Biaxial strain in the (001) plane and the volume per atom of Ta2W3Si8Ge2 (Fmm2)

Calculations with MACE-MPA-0 in MACE 0.3.16 are used to find the biaxial strain in the (001) plane at which Ta2W3Si8Ge2 (Fmm2) attains a volume per atom of 14.324 Å³, to within 0.030 Å³. Runs can be carried out at 0, +1, +2 and +3 %, and at no other setting.

A first calculation at 0 % yields 14.121 Å³. Physical reasoning fixes the next step. The present value is too low, and stretching a crystal usually gives it more volume, so the search continues with +2 %, giving 14.566 Å³. The last two runs, joined by a straight line, point to roughly +0.9 %. At +1 %, the closest setting that can be used, the result is 14.341 Å³. The result therefore matches the target of 14.324 Å³ within the tolerance, and no further runs are needed.